The task is to find the number of layers at which WSeS (P6_3mc) has an energy above the bulk of 0.60 J/m², to within 0.01 J/m². Calculations with PBE+D3(BJ), run in GPAW 26.7.0, are used for this. Only the settings 1, 2, 3 and 4 layers can be computed.

We begin at 3 layers, which yields 0.66 J/m². With the value above the target and no trend yet known, the next run is at 4 layers. It yields 0.68 J/m². The result moved in the wrong direction. A run at 1 layer, on the other side, gives 0.59 J/m². This meets the target of 0.60 J/m² within the tolerance. The search is complete.